# Finding the share of O replaced by S at which Mg3ZnO4 (Cmmm) reaches a target density

To find out at which share of O replaced by S the density of Mg3ZnO4 (Cmmm) equals 3.4 g/cm³ to within 0.1 g/cm³, a series of BLYP+D3 calculations was run in SIESTA. Only the settings 0, 25, 50 and 100 % were available for the runs.

At 25 %, the first calculation gives 3.8 g/cm³. The result is above the target, but with only one run it is not clear in which direction to change the setting, so I ran a second calculation at 100 %, giving 3.1 g/cm³.

Drawing a straight line through the last two results, the target would be reached at about 68 %. The closest setting available is 50 %, and it gives 3.4 g/cm³. As this falls within the allowed deviation from 3.4 g/cm³, the search stopped here, having taken three runs in total.